Locating the uniaxial strain along x at which Mg2Ge (antifluorite) reached the desired pressure

For Mg2Ge (antifluorite), the aim was to find the uniaxial strain along x at which the pressure came to -0.97 GPa, to within 0.10 GPa. This was done by calculations with PBE, using the unnamed plane-wave code. Calculations could be performed at -2.62, -1.74, -0.52, +0.28 and +2 %, and at these settings alone.

Starting at -1.74 %, the calculation gave 0.91 GPa. Because stretching a crystal lowers the pressure in it, and the value up to this point was too high, +0.28 % was taken as the next setting. It yielded -0.14 GPa. A straight line through the two most recent runs met the target at roughly +1.88 %. Since +2 % was the nearest available setting, it was taken next. It gave -0.94 GPa. This lay within the tolerance of the target, and the search ended there after three runs.

The following table gathers all the runs in the order in which they were made.

| strain (%) | pressure (GPa) |
|---|---|
| -1.74 | 0.91 |
| 0.28 | -0.14 |
| 2 | -0.94 |